Matching a wanted minimum direct gap within a set of crystals that contain tin

Which of 10 crystals that contain tin has a minimum direct gap of 1.9 eV, within 0.1 eV? The minimum direct gap is calculated for one candidate at a time, with PBEsol in SIESTA. We start from known values of the volume per atom. Earlier calculations give them for all candidates, as listed below.

```
candidate          volume per atom (Å³)
Cd2SnPb2Se5 (R3m)                  25.8
MgSn2O5 (Cmcm)                     13.5
CdSnF4 (R-3m)                      14.6
Zn2Hg2SnS5 (Imm2)                  23.4
Si2GeSnO8 (Cmm2)                    9.4
SiSnPb2P4 (I-4)                    24.1
ZrSnO4 (P2/c)                      14.3
HfSiSn2O8 (Pmmm)                   11.4
Mg4SnSe3S2 (R-3m)                  20.8
Cs2SnF6 (Fm-3m)                    20.2
```

Earlier results for crystals that contain tin show a trend. Those with a larger volume per atom mostly have a smaller minimum direct gap. We use this to guide the choice.

1. The search begins with MgSn2O5. Its minimum direct gap is 1.6 eV.
2. Since the value is too low, we move to a smaller volume per atom. The candidate is HfSiSn2O8 (11.4 Å³), which gives 1.2 eV.
3. Against the rule of thumb, HfSiSn2O8 gives a value further from the target. The volume per atom does not tell the whole story. We continue. Since the value is too low, we move to a smaller volume per atom. The candidate is Si2GeSnO8 (9.4 Å³), which gives 1.9 eV.

This crystal is the one we looked for. The search ends here.